Question: which pressure gives InSe (P6_3/mmc) a minimum direct gap of 0.238 eV, to within 0.006 eV? Runs with VASP at the rev-vdW-DF2 level settle it. Runs are available only at 0, 0.5, 1 and 2 GPa.

The first run, at 1 GPa, gives 0.267 eV.

That is too high, and one run does not show which way to go, so a second run follows at 0 GPa. It gives 0.222 eV.

A linear estimate from the last two runs puts the target at about 0.36 GPa, so we run the closest setting, 0.5 GPa, and get 0.239 eV.

This lies close enough to the target of 0.238 eV, and the search is complete after three runs.

The table lists every run above in order.

| pressure (GPa) | minimum direct gap (eV) |
|---|---|
| 1 | 0.267 |
| 0 | 0.222 |
| 0.5 | 0.239 |